Calculations with optB88-vdW in SIESTA 5.4.2 are used to find the strain along [001] under uniaxial stress at which the maximum zone-centre phonon frequency without LO shift of BP (zinc blende) equals 818.45 cm⁻¹ within 0.60 cm⁻¹. Only the settings -2.4, -1.6, -0.8 and 0 % are available for calculation, and no values in between can be run.

Starting at 0 %, the result is 805.68 cm⁻¹. The first run used the setting at one end of the range, and its result was too low. Only settings on one side remain, so the next run used -0.8 %, which gave 811.95 cm⁻¹. A straight line through the last two runs reaches the target at about -1.63 %. The nearest available setting, -1.6 %, gives 814.95 cm⁻¹. By a straight line through the last two runs, the target lies at about -2.53 %. Taking the nearest setting, -2.4 %, the result is 818.66 cm⁻¹. That result is within the tolerance, and the search stops after four runs.